For ZrVSe4 (single layer), I searched for the biaxial strain in its plane that sets its work function to 5.562 eV, within 0.009 eV, using PBE in VASP 6.6.1. Only the following settings could be computed: 0, +1.2, +2.4 and +3.6 %.

At 0 %, the result is 5.435 eV.

Because I had started at an extreme setting and fallen short, there was only one direction left to go. I moved to +2.4 % and obtained 5.561 eV.

That is close enough to the target of 5.562 eV, so the search ends after two runs.